**Biaxial strain in the (100) plane and the band gap of SiO2 (rutile)**

Calculations with PBEsol in VASP show at which biaxial strain in the (100) plane the band gap of SiO2 (rutile) comes to 5.181 eV, within 0.040 eV. We can compute results at -2, -1, 0, +1 and +2 %, and at no other setting.

We start at 0 %. The result is 5.318 eV. This is too high. One run does not show which way to go. So a second run is made at -2 %. It gives 5.809 eV.

By a linear estimate from the last two runs, the target lies near +0.6 %. The closest setting is +1 %. Its result is 5.100 eV. The search ends without a match. The settings 0 % and +1 % are neighbours, and the target of 5.181 eV lies between their results. Neither result is within the tolerance. The closest is +1 %, with 5.100 eV. A straight line between the two results reaches the target at about +0.6 %.